Which of 12 films that contain silicon has an electron affinity of 2.46 eV, within 0.20 eV? The electron affinity is calculated for one candidate at a time, with r2SCAN in VASP 6.6.1. These calculations start from structures relaxed with a different method, PBE. The band gap of every candidate is known from earlier calculations. We list them below.

| candidate | crystal structure | film | band gap (eV) |
|---|---|---|---|
| MgSiSb2(010) | Pna2_1 | 13.5 Å | 0.97 |
| K2SiF6(110) | Fm-3m | 11.7 Å | 7.78 |
| SiGe3(10-10) | P6_3mc | 7.0 Å, H-capped | 1.27 |
| SnSiO4(010) | Cmmm | 9.8 Å | 1.67 |
| SiCO4(110) | C222_1 | 4.5 Å | 7.15 |
| SiGe2Sn3C6(010) | Cm | 15.3 Å | 0.64 |
| HfSiO4(110) | I4_1/amd | 4.7 Å | 4.44 |
| TiSiO4(100) | Cmmm | 9.4 Å | 0.97 |
| Si5Ge(11-20) | P3m1 | 7.8 Å, H-capped | 1.47 |
| Si2Sn(010) | Imm2 | 18.6 Å, H-capped | 0.69 |
| Si4GeC3(010) | Cm | 6.4 Å | 0.81 |
| Si3N4(0001) | P6_3/m | 5.9 Å | 2.69 |

For films that contain silicon, earlier results link the band gap and the electron affinity. A larger band gap mostly means a smaller electron affinity. The choice of candidates follows this rule. We start with SnSiO4(010), which gives 5.64 eV. Too high. A crystal with a larger band gap is next. SiCO4(110) has 7.15 eV and gives 1.86 eV. This is under the target. Next is HfSiO4(110), with a smaller band gap of 4.44 eV. The result is 3.78 eV. This search closes without a result. The target is 2.46 eV. The results so far place the wanted band gap between 4.44 eV and 7.15 eV. No untried candidate has a value there. The best result was 1.86 eV, for SiCO4(110).